## Which biaxial strain in the (0001) plane gives AlNi (R-3m) the wanted density

The question is at which biaxial strain in the (0001) plane the density of AlNi (R-3m) reaches 5.58 g/cm³, within 0.02 g/cm³. I answered it with PBEsol calculations in Quantum ESPRESSO. Runs are possible only at 0, +1.5, +3 and +4.5 %.

Run one, at 0 %: 5.84 g/cm³.

The value so far is too high. Since stretching a crystal usually lowers its density, the next run was +3 %, which gave 5.59 g/cm³. This lies within the tolerance of the target, which ends the search.